## A scan over the strain along [1-100] under uniaxial stress to reach a wanted volume per atom for CaSb2O6 (P-31m)

The question here is at which strain along [1-100] under uniaxial stress the volume per atom of CaSb2O6 (P-31m) reaches 13.49 Å³, within 0.01 Å³. We answer it with PBEsol calculations in VASP. Runs can be done at 0, +0.75, +1.5 and +2.25 %, but not at any setting in between or beyond.

A first calculation at 0 % yields 13.43 Å³. The value we have is too low, and we know that stretching a crystal usually gives it more volume. That points us to +0.75 %. This run gives 13.46 Å³.

From a straight line through the two latest results, the target should be reached at about +1.50 %. Running at +1.5 %, the nearest option, gives 13.49 Å³. This result is close enough, so no further runs are needed.